**Search among crystals that contain oxygen for a given density**

To find which of 12 crystals that contain oxygen has a density of 4.247 g/cm³ within 0.100 g/cm³, I calculated the candidates one by one using SIESTA 5.4.2 at the PBEsol+U level. Below, each candidate is listed with its mean atomic mass, which is already known.

| candidate | mean atomic mass (u) |
|---|---|
| BaTiAl2O6 (I-42m) | 34 |
| GaInCu2O4 (P-3m1) | 47 |
| MgTaVO6 (Cm) | 39 |
| TiSnPb2O6 (Imm2) | 68 |
| BaCu2O2 (I4_1/amd) | 59 |
| SrHfO3 (I4/mcm) | 63 |
| BaCaZrTiO6 (F-43m) | 41 |
| Zr2HfTiO8 (P2) | 45 |
| MgWO4 (Cmcm) | 45 |
| CrAgMoBiO8 (I-4) | 49 |
| TiSi2O6 (C222) | 22 |
| ZrHf2TiO8 (C222) | 52 |

For crystals that contain oxygen, earlier results indicate that the density is mostly higher where the mean atomic mass is higher. I chose the candidates accordingly.

I began with Zr2HfTiO8, which gave 5.491 g/cm³.

With the result too high, a lower mean atomic mass was called for, and BaTiAl2O6 (34 u) came next, giving 5.269 g/cm³.

As the result was above the target, the next candidate needed a lower mean atomic mass. TiSi2O6, with 22 u, gave 2.332 g/cm³.

I found no crystal that meets the target of 4.247 g/cm³. Judging by the values obtained and by the rule used to choose candidates, the sought crystal would have a mean atomic mass from 22 u to 34 u. None of the candidates not yet computed lies in this interval. Of those computed, BaTiAl2O6 came closest, with 5.269 g/cm³.